## Setting the density of CoCu6Ag (P4/mmm) by variation of biaxial strain in the (001) plane

Target: density of CoCu6Ag (P4/mmm) equal to 9.123 g/cm³, within 0.009 g/cm³. The biaxial strain in the (001) plane needed is found from EAM calculations in LAMMPS 22 Jul 2025. No settings other than -3, -2, -1 and 0 % can be run.

Starting at -1 %, a value of 9.064 g/cm³ is found.

The value so far is too low. Since stretching a crystal usually lowers its density, the next setting was taken on the side this indicates: -2 %, which gave 9.123 g/cm³.

The value is within the tolerance, and the search was stopped here, after two runs.